Exercise: screening crystals of space group I-4m2 by elastic constant C11

Calculations with SevenNet-0 in SevenNet, one candidate at a time, are used to find which of 10 crystals of space group I-4m2 has an elastic constant C11 of 336.58 GPa, within 10.00 GPa. The table below lists the mean nearest-neighbour distance for each candidate, taken from earlier calculations.

| candidate | mean nearest-neighbour distance (Å) |
|---|---|
| ErMnCoSi2 | 2.45 |
| TiNbAl2 | 2.74 |
| GaIn4As2P3 | 2.56 |
| ZrNbSi2O8 | 1.73 |
| Hf2SiSnO8 | 1.85 |
| HfSiGeSnO8 | 1.77 |
| GaIn4Sb3As2 | 2.73 |
| In3Sb2P | 2.74 |
| ZrVIrSi2 | 2.48 |
| TiMoC | 2.08 |

We can be guided by a trend seen before in crystals of space group I-4m2: those with a larger mean nearest-neighbour distance mostly have a lower elastic constant C11.

For the first candidate, GaIn4As2P3, we obtain an elastic constant C11 of 93.44 GPa. The value falls short, which points to a crystal with a smaller mean nearest-neighbour distance. For Hf2SiSnO8 (mean nearest-neighbour distance 1.85 Å) the calculation yields 314.10 GPa. Drawing a straight line through the last two points, we expect the target near a mean nearest-neighbour distance of 1.78 Å. The closest remaining candidate is HfSiGeSnO8, at 1.77 Å, which yields 335.86 GPa. With 335.86 GPa, HfSiGeSnO8 is close enough to 336.58 GPa. The search took three runs.